### Dependence of the density of LaB6 (Pm-3m) on the biaxial strain in the (111) plane

At which biaxial strain in the (111) plane does the density of LaB6 (Pm-3m) come to 4.742 g/cm³, within 0.010 g/cm³? I answered this with calculations using PET-MAD-S 1.6 in UPET. Only -3, -2, -1 and 0 % can be used as settings.

Starting at -2 %, I obtain 4.775 g/cm³. I found the value to be too high. As stretching a crystal usually lowers its density, the next setting to try was -1 %, and it gave 4.716 g/cm³. I could not find a setting within the tolerance. The target of 4.742 g/cm³ falls between the results for the adjacent settings -2 % and -1 %. The nearest result is that of -1 %, 4.716 g/cm³. Linear interpolation between the two gives an estimate of about -1.4 % for the target.